Calculations with r2SCAN in VASP 6.6.1, made one candidate at a time, are used to find which of 9 crystals that contain arsenic reaches a minimum direct gap of 2.629 eV, within 0.100 eV. Each structure had first been relaxed with PBE, a separate method from that used for the calculations themselves.

The table below gives the mean atomic mass, already known, for each of the candidates.

```
candidate     structure  mean atomic mass (u)
AlInSbAs           Pmm2                  84.6
Li2Pd4BiAsO8       P4mm                  53.2
Al8AsP7             R3m                  31.7
KAs4ClO6         P6/mmm                  39.2
Ga6SbAsP4            Cm                  61.6
Sc2AsPO8          I-4m2                  27.0
AlIn4As4P           R3m                  81.7
Al2GaSb2As         P3m1                  73.7
Al3GaIn2As6          Cm                  69.2
```

Among crystals that contain arsenic, a higher mean atomic mass has usually gone together with a smaller minimum direct gap. That pattern steers the search.

1. We start with Al3GaIn2As6, which gives 0.967 eV.
2. The last result is too low. Going to a lower mean atomic mass means Li2Pd4BiAsO8, with 53.2 u, and its result is 1.104 eV.
3. The result falls short, pointing to a crystal with a lower mean atomic mass. We take Al8AsP7, at 31.7 u, and obtain 2.610 eV.

This is the crystal being sought, so the search ends here.